Zr3Hf2O10 (R-3m) and strain along [0001] under uniaxial stress: a step-by-step search for a wanted mean nearest-neighbour distance

Our question is at what strain along [0001] under uniaxial stress the mean nearest-neighbour distance of Zr3Hf2O10 (R-3m) reaches 2.177 Å, allowing a tolerance of 0.002 Å. To answer it, we run calculations with PET-MAD-S 1.6 in UPET. Only -3, -2, -1 and 0 % are available as settings for the runs, and any answer must be chosen from among them.

To get started, we calculate at 0 % and obtain 2.191 Å. With a value that is too high, we can use what physics tells us to pick the next setting. In this case stretching a crystal usually moves its atoms apart, which points toward -1 %, and that setting gives 2.178 Å. This is close enough to 2.177 Å to count as a match, so no further runs are needed. In total we made two runs.